Target: a transverse strain of -0.788 % for Ti3Co2Si3 (Cmcm), within 0.080 %. To get there, the strain along [010] under uniaxial stress is changed and each run is calculated in UPET 0.3.1 with PET-OMat-S. The available settings are -2.4, -1.2, +1.2 and +2.4 %, and no others can be run.

Beginning with -2.4 %, the value comes out at 0.803 %. So far the value is too high. Known from physics: a crystal that is stretched in one direction usually shrinks across it. Next run uses +1.2 % and gives -0.384 %. A straight line through the last two runs reaches the target at about +2.4 %. The nearest available setting is +2.4 %, which gives -0.780 %. That is within the tolerance of the target, so the search stops here.